There are 11 candidates, all crystals that contain gallium. The goal is a band gap of 0.672 eV, with a tolerance of 0.050 eV. Calculations use LDA in GPAW, one crystal at a time. These calculations start from structures relaxed with r2SCAN+D3(BJ). For every candidate, the mean atomic mass is already known:

\begin{tabular}{lrr}
\hline
candidate & structure & mean atomic mass (u) \\
\hline
GaTe & P6\_3/mmc & 98.7 \\
Ga3InTe2SeS & Cm & 86.3 \\
GaS & R-3m & 50.9 \\
Ga2SeS & R3m & 62.6 \\
Ga3SbTe4Se2 & Pm & 99.9 \\
GaIn3S4 & Pm & 67.8 \\
Ga3In5Te8 & P3m1 & 112.8 \\
Al2GaTe3 & C2/m & 84.4 \\
Ga2SeS & C2/m & 62.6 \\
Ga6Te7Se2 & C2/m & 98.0 \\
Ga4Te2SeS & Cm & 80.6 \\
\hline
\end{tabular}

The choice is guided by earlier results for crystals that contain gallium. There, a higher mean atomic mass usually means a smaller band gap.

The search starts with Ga2SeS (R3m). The result is 1.064 eV.

The value lies above the target. A candidate with a higher mean atomic mass is needed. Ga4Te2SeS, at 80.6 u, gives 0.484 eV.

Fitting a straight line to the last two points gives a mean atomic mass of about 74.8 u. GaIn3S4, at 67.8 u, is the nearest match left. It yields 0.678 eV.

The result matches 0.672 eV. This crystal is the answer.